**A target formation energy among crystals that contain indium**

Target: a formation energy of −0.35 eV/atom, give or take 0.05 eV/atom. Candidates: 8 crystals that contain indium. Method: MACE-MPA-0+D3(BJ) in MACE 0.3.16, one crystal per run.

Here is the mean nearest-neighbour distance of each candidate, known from earlier calculations:

```
candidate	mean nearest-neighbour distance (Å)
GaIn4Sb3As2 (Cm)	2.64
In5SbAs2P2 (Imm2)	2.61
Ga5InAs3P3 (Pm)	2.40
Al3InSb3As (R3m)	2.57
Al2InAs3 (C222)	2.49
In4BiSbP2 (Pmm2)	2.67
GaInCu2O4 (P-3m1)	1.92
Y2Sc2InN5 (I4mm)	2.28
```

Among crystals that contain indium, a larger mean nearest-neighbour distance has mostly gone with a higher formation energy in earlier results, so the search uses that.

Starting with GaIn4Sb3As2, we get a formation energy of −0.10 eV/atom. Too high, so we go to a smaller mean nearest-neighbour distance: Al3InSb3As (2.57 Å), which gives −0.12 eV/atom. Since that is too high, we pick a crystal with a smaller mean nearest-neighbour distance, namely Al2InAs3 at 2.49 Å. It gives −0.33 eV/atom. Al2InAs3 gives −0.33 eV/atom, which meets the target of −0.35 eV/atom. That took three runs.